At which biaxial strain in the (001) plane does the mean nearest-neighbour distance of Ta2O5 (Cmmm) reach 1.9311 Å, within 0.0010 Å? To answer this I ran calculations with PET-OMat-S+D3(BJ) in UPET 0.3.1. As it stands, we can compute results at -1, -0.5, 0, +0.5 and +1 % and at no other settings.

A first run at -0.5 % gave a value of 1.9370 Å. It is known that stretching a crystal usually moves its atoms apart. As the value was too high, the next run used -1 %, and the result was 1.9306 Å.

With this result the target is met within the tolerance, after two runs. Between the runs, exactly 1.9311 Å would lie at about -0.961 %, by interpolation.